Memo: which of the crystals of three elements meets the wanted mean nearest-neighbour distance

I am looking for a crystal among 14 crystals of three elements whose mean nearest-neighbour distance is 3.013 Å, give or take 0.040 Å. Each candidate is calculated separately with PBE in VASP.

I start from the mean atomic mass, which is available for all candidates:

| candidate | structure | mean atomic mass (u) |
|---|---|---|
| NiPtSn2 | P-3m1 | 123 |
| Al2CoCu | R3m | 44 |
| HfGeO4 | Pmmm | 53 |
| KNaAu4 | P6_3mc | 142 |
| In4BP5 | Cm | 62 |
| Hf6TiC7 | R-3m | 86 |
| CaSc2Sn2 | P4mm | 73 |
| SrPd2As2 | P4/nmm | 90 |
| Cd6Se5S | P2/m | 92 |
| ScInN2 | P-4m2 | 47 |
| LuTaS2 | P-6m2 | 105 |
| CoMoSi4 | Cmmm | 45 |
| K2CuAs | Cmcm | 54 |
| Li3PbC2 | Imm2 | 42 |

Earlier results for crystals of three elements show that those with a higher mean atomic mass mostly have a larger mean nearest-neighbour distance. I used this to guide the choice. Starting with NiPtSn2, I obtain a mean nearest-neighbour distance of 2.655 Å. Since the result is below the target, I picked a crystal with a higher mean atomic mass: KNaAu4, at 142 u. It gives 3.002 Å. That matches the target of 3.013 Å, and the search ends after two runs.